To determine which of 14 crystals of space group P-1 has a band gap of 2.479 eV (tolerance 0.100 eV), successive LDA calculations were performed in SIESTA, one candidate at a time. For each candidate the mean atomic mass is already available, and the values are listed below.

```
candidate    mean atomic mass (u)
MgZnBr3Cl                   60.81
MoTe4Br                    114.38
HfSi2GeO8                   36.27
HfSiGePbO8                  51.20
ZnSn3O4                     60.69
Zr2HfTiO8                   44.73
Pb2SeS                     131.36
Zn3CdSe4O12                 40.82
Hf2SiGeO8                   48.81
MnReS4                      61.56
TaNbW2Si8                   72.18
Sn5PbO8                     66.34
ZrHf2PtS8                   74.98
Y2Sc4AlInN8                 38.22
```

In previous work on crystals of space group P-1, crystals with a higher mean atomic mass were found for the most part to have a smaller band gap. This observation informed the order in which candidates were examined.

ZnSn3O4 was calculated first, with a band gap of 0.781 eV.

The result lies below the target. The next candidate, HfSi2GeO8, has a lower mean atomic mass (36.27 u) and gave 2.565 eV.

This crystal thus satisfies the target of 2.479 eV and concludes the search.